For NiPdPt2Si4 (Pm), the pressure is sought that brings the lattice parameter a to 5.4216 Å, within 0.0030 Å, using r2SCAN calculations in VASP 6.6.1. Only the settings 0, 2, 4 and 8 GPa can be computed.

The search starts at 8 GPa, which gives 5.3897 Å.

The current value is too low, and pressure usually shortens the lattice parameters. This points to 4 GPa as the next setting. It gives 5.4211 Å. This matches the target within the tolerance. The search ends here, after two runs.